Screening crystals that contain cadmium for a given band gap

To find which of 15 crystals that contain cadmium has a band gap of 3.70 eV within 0.09 eV, I calculated the candidates one by one with PBE in GPAW 26.7.0.

From earlier calculations, I have the following values of formation energy for the candidates.

| candidate | structure | formation energy (eV/atom) |
|---|---|---|
| MnCdTe2 | P312 | -0.1224 |
| ZnCd5Se5S | Pm | -0.6317 |
| LaTlCdMoO6 | F-43m | -1.8188 |
| Cd2SnO4 | spinel | -1.2142 |
| HfCdSi2O7 | C2 | -2.6272 |
| GaCdGeH | P3m1 | 0.2677 |
| Mn2CdS4 | spinel | -0.5447 |
| Zn3CdS4 | Amm2 | -0.7616 |
| K2CdSiSe4 | I-4 | -0.8638 |
| Mn3CdSe4 | P3m1 | -0.3998 |
| MgZnCdTe3 | P3m1 | -0.5858 |
| ZnCdO2 | P-4m2 | -1.1804 |
| CsCdIF2 | Pmmm | -1.9047 |
| Sr3Cd | Fm-3m | -0.0214 |
| ZnCdHgTe3 | Imm2 | -0.3643 |

Earlier results for crystals that contain cadmium show that those with a higher formation energy mostly have a smaller band gap. I used this to guide the choice of the next candidate. The band gap of GaCdGeH, the first candidate, is 0.00 eV. The value is below the target. Moving to a lower formation energy, I calculated HfCdSi2O7, whose formation energy is -2.6272 eV/atom, and found 3.64 eV. This crystal is therefore the one I was looking for.